Goal: a volume per atom of 11.653 Å³, within 0.400 Å³. Candidates: 11 crystals of space group Pm that contain germanium. Method: PBEsol in VASP, one candidate per run.

For every candidate, the mean atomic mass is already available:

| candidate | mean atomic mass (u) |
|---|---|
| Co4Si3Ge | 49 |
| Co3NiGe2 | 63 |
| ZrHfSiGeO8 | 42 |
| VNi2Pt3SiGe2 | 103 |
| Pt3IrSi3Ge | 117 |
| Co3NiSi3Ge | 49 |
| Zr3TaSi3Ge | 76 |
| SiGePbC | 80 |
| Ge5Sn3 | 90 |
| Zr2Hf2Si3Ge | 87 |
| Co2Ni2SiGe | 56 |

For crystals of space group Pm that contain germanium, those with a higher mean atomic mass mostly have a larger volume per atom. This guides the choice.

Start with VNi2Pt3SiGe2. The result is 13.593 Å³. Too high. Next is Ge5Sn3, whose mean atomic mass is lower (90 u). The result is 27.026 Å³. This is further from the target, not closer. So the mean atomic mass is not the only factor. We go on with the search after Ge5Sn3. Because the last result exceeds the target, ZrHfSiGeO8 is taken next for its lower mean atomic mass of 42 u. Its result is 10.571 Å³. That is too low. So a crystal with a higher mean atomic mass is next: Co4Si3Ge, with 49 u. It gives 11.633 Å³. So this is the crystal we wanted. It meets 11.653 Å³.